Among 10 crystals that contain hafnium, the task is to find a crystal whose formation energy is -1.9694 eV/atom to within 0.1000 eV/atom. The formation energy is calculated with MACE-MPA-0, in MACE, candidate by candidate.

For each candidate, the volume per atom from earlier calculations is as follows.

```
candidate              volume per atom (Å³)
HfRuPb2O6 (I4mm)                      13.58
HfAl4Si2GeO14 (Cm)                    11.14
Hf2CN (C2/m)                          12.13
CaLiHfNbO6 (F-43m)                    13.27
HfTaSi4 (P2/c)                        15.25
HfPtSe2S2 (Imm2)                      22.94
HfPtSi (half-Heusler)                 18.80
Hf2TiNbO8 (P-42m)                     10.84
HfTiNi6 (P-6m2)                       12.41
Zr2Hf4P5C (Cm)                        16.94
```

The choice is guided by earlier results for crystals that contain hafnium: where the volume per atom is larger, the formation energy is mostly higher too.

First comes HfPtSe2S2. Its formation energy is -0.8037 eV/atom. As the value is above the target, Zr2Hf4P5C is chosen next for its smaller volume per atom of 16.94 Å³. It yields -1.2178 eV/atom. The last result is too high, so a crystal with a smaller volume per atom comes next: HfRuPb2O6, at 13.58 Å³. It gives -1.9119 eV/atom. This crystal is the one sought, and the search ends.